The search runs over 15 crystals of space group Cmc2_1. The target minimum direct gap is 1.087 eV, within 0.200 eV. One candidate at a time gets a PBEsol calculation in the unnamed code.

First, the known values. Earlier calculations give each candidate's volume per atom, as listed here.

```
candidate  volume per atom (Å³)
Cu2SiS3                  17.056
MgPb2Se2S                26.393
InB2N3                    8.276
HfSiO4                   23.024
Mg2AsN3                  12.027
MgZn2Te3                 29.624
Sr2MgSb2                 33.021
Ba2CdAs2                 31.428
AlB2N3                    7.196
Si2N2O                   11.974
ScTaO4                   12.611
Cd3TeSe2                 30.016
Ga2BP3                   16.755
Hf2N2O                   19.865
MgZn2S3                  20.274
```

Earlier results for crystals of space group Cmc2_1 show a trend. Those with a larger volume per atom mostly have a smaller minimum direct gap. We use this to guide the choice.

First up is HfSiO4, which gives 4.908 eV. That is too high. So we want a crystal whose volume per atom is larger. We take Sr2MgSb2, with a volume per atom of 33.021 Å³. It gives 1.000 eV. That result falls inside the tolerance. The search ends here with this crystal, after two runs.